Screening crystals of space group R3m for a given mean nearest-neighbour distance

We search 11 crystals of space group R3m for a mean nearest-neighbour distance of 2.160 Å, within 0.030 Å. Each candidate is calculated in turn with PET-OMAD-S in UPET 0.3.1.

The table below gives the known mean atomic mass of each candidate.

```
candidate      mean atomic mass (u)
Cd4Hg4Te3Se4S                 123.9
ZrTaSiC                        78.1
MgPb4Te2Se3                   134.5
AlBAsN                         31.7
Zr3HfWC5                       69.6
HfMoC                          95.5
SiSn2Pb5                      162.7
GaInBiSb                      128.8
ZrNbC                          65.4
ZnBeS2                         34.6
Zn3Hg2TeS4                     85.3
```

In earlier results for crystals of space group R3m, the mean atomic mass and the mean nearest-neighbour distance mostly rise together. A higher mean atomic mass thus points to a larger mean nearest-neighbour distance. This guides the choice.

For Zr3HfWC5, the first candidate, the mean nearest-neighbour distance is 2.278 Å. Too high. The next candidate should have a lower mean atomic mass. ZrNbC, at 65.4 u, gives 2.209 Å. The result is too high. We turn to a lower mean atomic mass and choose ZnBeS2 (34.6 u). It yields 2.150 Å. This meets the target of 2.160 Å, so the search ends here.